**Selection of a crystal with a given longitudinal speed of sound from crystals of two elements**

The question is which of 14 crystals of two elements has a longitudinal speed of sound of 2.75 km/s, within 0.30 km/s. The longitudinal speed of sound is calculated for one candidate at a time with LDA in CP2K.

For each candidate, the mean atomic mass is known beforehand. These values are listed here.

```
candidate    structure  mean atomic mass (u)
SnSe         rock salt                    99
La3Mg       Cu3Au type                   110
YZn          CsCl type                    77
ScCd         CsCl type                    79
GeC3             P-4m2                    27
BP            wurtzite                    21
SnC           wurtzite                    65
BiSe            P2_1/c                   144
CaAl2      cubic Laves                    31
Si3Ge             Cmcm                    39
GeSn          wurtzite                    96
CaSe         rock salt                    60
As3P              R-3m                    64
LaS          rock salt                    85
```

Among crystals of two elements, a higher mean atomic mass has mostly been found together with a lower longitudinal speed of sound in earlier results. The choice of the next candidate was guided by this.

A first calculation for LaS yields 5.09 km/s. Too high a value is found, so the search moves to a higher mean atomic mass. For La3Mg, with 110 u, 3.27 km/s is obtained. The value lies above the target, and a candidate with a higher mean atomic mass is taken: BiSe (144 u), which gives 2.56 km/s. With this, the sought crystal is found, and no further candidates were calculated.